The question is at which biaxial strain in the plane normal to [001] the band gap of K2PtC2 (P-3m1) comes to 1.08 eV, within 0.01 eV. It was answered by calculations with PBE using the unnamed code. Only the values -4.62, -2.29, -1.77, -1.53 and 0 % can be sampled in the calculations.

A first run was made at -1.53 % and gave 0.97 eV. As the value was too low and the direction of change was not yet known, a second run was made at 0 %. It gave 0.93 eV. A linear estimate from the last two runs places the target near -5.74 %. The run was made at -4.62 %, the closest setting available, and gave 1.08 eV. The target of 1.08 eV was thus met within the tolerance, and no further runs were made.

The runs described above are listed in the following table in the order in which they were performed.

| strain (%) | band gap (eV) |
|---|---|
| -1.53 | 0.97 |
| 0 | 0.93 |
| -4.62 | 1.08 |